Here we search for the biaxial strain in the (0001) plane at which the volume per atom of BN (P6_3/mmc) equals 8.32 Å³ to within 0.04 Å³, using LDA in GPAW. We can only run the calculation at -4.5, -3, -1.5 and 0 %.

The starting point is -3 %, with a result of 8.05 Å³. The value so far is too low. Since stretching a crystal usually gives it more volume, the next setting to try is -1.5 %, which gave 8.32 Å³. That is within the tolerance, so the search stops here.